Control of the density of TaGa3 (I4/mmm) by share of Ga replaced by Ag

PBE calculations with VASP locate the share of Ga replaced by Ag giving TaGa3 (I4/mmm) a density of 10.67 g/cm³ (tolerance 0.09 g/cm³). The accessible settings are restricted to 0, 33.3, 50, 83.3 and 100 %.

Starting at 33.3 % gives 10.42 g/cm³.

Since the result is too low and a single run fixes no direction, 50 % is tried next and gives 10.86 g/cm³.

Settings 33.3 % and 50 % are neighbours whose results enclose the target of 10.67 g/cm³. Neither is within tolerance, so no setting qualifies. The closest result, 10.86 g/cm³, comes from 50 %. A linear estimate places the target at about 43 %.